### Which biaxial strain in the (0001) plane gives Al3As2P (P3m1) the wanted electronic permittivity

This exercise finds the biaxial strain in the (0001) plane giving Al3As2P (P3m1) an electronic permittivity of 9.120, within 0.005. All runs are PBEsol calculations in Quantum ESPRESSO. Only the settings -0.5, 0, +0.5 and +1 % are available for runs.

Starting at 0 % gives 9.145.

This is too high, and one run does not show which way to go. A second run at +0.5 % gives 9.178.

The linear estimate from the last two runs is about -0.38 %. We use the closest setting, -0.5 %, and get 9.118.

The deviation from the target of 9.120 is within the tolerance, so no further runs are needed.

The table below lists all runs described above, in the order in which they were made.

| strain (%) | electronic relative permittivity |
|---|---|
| 0 | 9.145 |
| 0.5 | 9.178 |
| -0.5 | 9.118 |